Using UPET 0.3.1 with PET-MAD-S 1.6+D3(BJ), we calculate the bulk modulus of 16 crystals that contain oxygen one at a time until one comes within 9.00 GPa of 150.90 GPa.

For reference, the following table lists the volume per atom of each candidate, taken from earlier calculations.

```json
[
  {"candidate": "TiO2", "structure": "Pa-3", "volume per atom (Å³)": 9.47},
  {"candidate": "AlInAg2W4O16", "structure": "P2", "volume per atom (Å³)": 11.94},
  {"candidate": "W3MoS6O2", "structure": "Cm", "volume per atom (Å³)": 16.65},
  {"candidate": "LuYV2O8", "structure": "I-4m2", "volume per atom (Å³)": 12.93},
  {"candidate": "W4Se5O3", "structure": "Cm", "volume per atom (Å³)": 17.41},
  {"candidate": "GaCuW2O8", "structure": "P2", "volume per atom (Å³)": 10.61},
  {"candidate": "SrO", "structure": "rock salt", "volume per atom (Å³)": 17.01},
  {"candidate": "Si3GeO8", "structure": "P2/m", "volume per atom (Å³)": 8.10},
  {"candidate": "Li2VBiO6", "structure": "R3", "volume per atom (Å³)": 10.14},
  {"candidate": "Na2ZrMoO6", "structure": "R3", "volume per atom (Å³)": 11.93},
  {"candidate": "VAgO3", "structure": "Fd-3m", "volume per atom (Å³)": 11.84},
  {"candidate": "ZnO", "structure": "P4_2/mnm", "volume per atom (Å³)": 12.18},
  {"candidate": "MgGeO3", "structure": "R-3", "volume per atom (Å³)": 9.62},
  {"candidate": "LiWAsO6", "structure": "Imma", "volume per atom (Å³)": 13.14},
  {"candidate": "Ba2TiPbO6", "structure": "Fm-3m", "volume per atom (Å³)": 14.10},
  {"candidate": "ZrHfMo4O16", "structure": "C2/m", "volume per atom (Å³)": 14.59}
]
```

Looking at earlier results for crystals that contain oxygen, a larger volume per atom usually comes with a lower bulk modulus. The search makes use of this. Starting with ZnO, the calculation gives 139.73 GPa. The last result is too low, which points to a crystal with a smaller volume per atom. For VAgO3, with 11.84 Å³, we get 153.12 GPa. This crystal fits the target of 150.90 GPa, which ends the search.